# Finding the biaxial strain in the (001) plane that gives AlGaIn2Sb4 (Pmm2) a chosen density

For AlGaIn2Sb4 (Pmm2), a density of 5.135 g/cm³ is targeted, with a tolerance of 0.006 g/cm³. The biaxial strain in the (001) plane is varied, and each setting is calculated with SevenNet-l3i5 in SevenNet 0.13.0. Each calculation must use one of the settings -1, 0, +1 and +2 %. Settings outside this list are not available.

The initial setting is 0 %. It gives 5.093 g/cm³.

The last result was too low. The correction follows from the fact that stretching a crystal usually lowers its density. The next run was made at -1 %. This gave 5.138 g/cm³.

The result meets the target of 5.135 g/cm³ within the tolerance. No further run is needed, and the search ends after two runs.

Between the runs, the value 5.135 g/cm³ is crossed at about -0.93 %, according to interpolation.